# Pressure required for a target lattice parameter c in Sr2TiIrS6 (I4/m)

For Sr2TiIrS6 (I4/m), the pressure giving a lattice parameter c of 10.30 Å, within 0.01 Å, is located through PBE calculations in VASP 6.6.1. The available settings are limited to 0, 1.5, 3 and 6 GPa. No other values can be run.

At 0 GPa, the result is 10.57 Å. The current value is too high, and pressure usually shortens the lattice parameters. The search therefore moves to 1.5 GPa. The result there is 10.49 Å. A straight line through the last two runs reaches the target near 5.1 GPa. The nearest available setting, 6 GPa, gives 10.29 Å. With this result inside the tolerance, the search ends. It took three runs.